To find the share of Zn replaced by Cd for which the mean nearest-neighbour distance of MgZn2O3 (Cm) equals 2.0539 Å within 0.0050 Å, we run a series of MACE-MPA-0 calculations in MACE. We can run calculations at 0, 25, 50, 75 and 100 %, and at no other settings.

We start at 100 %, which gives 2.0883 Å.

Next came 50 %, which gave 2.0292 Å. It was chosen because the first run, made at the outermost setting, had produced a value that was too high, leaving only the settings on one side.

A straight line through the last two runs reaches the target at about 71 %. The nearest available setting is 75 %, which gives 2.0523 Å.

With the result inside the tolerance around the target of 2.0539 Å, the search is complete.